At which pressure does the lattice parameter c of NiCu (P3m1) reach 8.20 Å, within 0.01 Å? I answer this question with PET-OMat-S calculations in UPET 0.3.1. For this question, I am limited to 0, 2, 4 and 8 GPa.

A run at 0 GPa comes first, and it yields 8.26 Å. My result is too high at this point. Since pressure usually shortens the lattice parameters, the next setting should be 2 GPa. It gives 8.23 Å.

A straight line through the last two runs reaches the target at about 4.0 GPa. The nearest setting available is 4 GPa, which gives 8.20 Å. This is within the tolerance, so the search ends here.